The task is to find, among 8 crystals of space group I-42d, one with a band gap of 2.4 eV, within 0.1 eV. Candidates are calculated one by one with rSCAN in GPAW. The atomic positions and cells were relaxed with PBE before this step. Candidates and their known mean atomic mass:

```
candidate  mean atomic mass (u)
CuInS2                       61
YCuS2                        54
AgGaS2                       60
AlCuS2                       39
AgBS2                        46
AlAgS2                       50
GaCuSe2                      73
AuBS2                        68
```

The choice rests on earlier results for crystals of space group I-42d. In these, the band gap mostly falls as the mean atomic mass rises.

For YCuS2, the first candidate, the calculation gives 1.6 eV.

Too low. Next comes a crystal with a lower mean atomic mass, AgBS2 (46 u). Result: 2.4 eV.

AgBS2 reaches the target with 2.4 eV.